Using r2SCAN in VASP 6.6.1, we search for the pressure that gives KI (rock salt) a density of 3.639 g/cm³, within a tolerance of 0.040 g/cm³. Calculations can be done at 0, 1.5, 3 and 4.5 GPa and at no other settings.

At 4.5 GPa, the first result is 3.821 g/cm³. We are too high at the moment. Recall that pressure raises the density. Following that, we try 1.5 GPa next, which gives 3.396 g/cm³. From a linear estimate, the target should lie near 3.2 GPa. The closest setting available is 3 GPa, giving 3.629 g/cm³. That is within the tolerance, so the search ends here after three runs.